## Search for the biaxial strain in its plane that sets the electron affinity of ZnCl2 (single layer)

For ZnCl2 (single layer), the biaxial strain in its plane is sought at which the electron affinity equals 3.149 eV to within 0.020 eV. Each run uses HSE06@PBE in GPAW 26.7.0. Before these calculations, all structures had been relaxed with PBE. The available settings are limited to -2, -1, 0, +1 and +2 %.

The search begins at 0 %, with a result of 3.018 eV. This lies below the target, and the direction is not yet known. The second run, at -1 %, gives 2.893 eV. From a linear estimate through the last two points, the target lies at about +1.0 %. The run at the nearest available setting, +1 %, gives 3.140 eV. This meets the target of 3.149 eV within the tolerance, and no further runs are needed.